## Candidates from crystals of space group C222 with a prescribed maximum zone-centre phonon frequency without LO shift

We sought, among 8 crystals of space group C222, a crystal with a maximum zone-centre phonon frequency without LO shift of 366 cm⁻¹, within 30 cm⁻¹. The maximum zone-centre phonon frequency without LO shift was calculated for one candidate at a time with MACE-MPA-0 in MACE 0.3.16. Earlier calculations provide the bulk modulus for every candidate. These values are collected in the following table.

| candidate | bulk modulus (GPa) |
|---|---|
| Ta4Al11Pt | 173.1 |
| AgPdSn8 | 49.1 |
| AuPdSn8 | 52.2 |
| Al8CoNiIr2 | 75.9 |
| ZrHfGe2O8 | 167.0 |
| CuPdSn8 | 51.3 |
| HfTaGe2O8 | 136.9 |
| Ta2WSi6 | 276.5 |

Earlier results for crystals of space group C222 show that those with a higher bulk modulus mostly have a higher maximum zone-centre phonon frequency without LO shift, and this trend was used to guide the choice of candidates. The first candidate is AgPdSn8, for which the maximum zone-centre phonon frequency without LO shift comes out at 138 cm⁻¹. The value lies below the target. The next candidate, HfTaGe2O8, has a higher bulk modulus of 136.9 GPa and yields 783 cm⁻¹. From the last two results, a linear estimate gives a bulk modulus of approximately 80.1 GPa. Among the candidates not yet calculated, Al8CoNiIr2 (75.9 GPa) is nearest, and its value is 357 cm⁻¹. This crystal is therefore the one sought, and the search ends here.